The aim is the pressure giving NbCl4 (C2/m) a band gap of 0.921 eV, within 0.004 eV, found by PBE+D3(BJ) calculations in VASP. The computed data cover only the settings 0, 0.5, 1 and 2 GPa.

At 0 GPa the result is 0.969 eV.

Since the result at the extreme setting was already too high, the search continues on the one remaining side with 1 GPa, which gives 0.924 eV. This meets the target within the tolerance and concludes the search.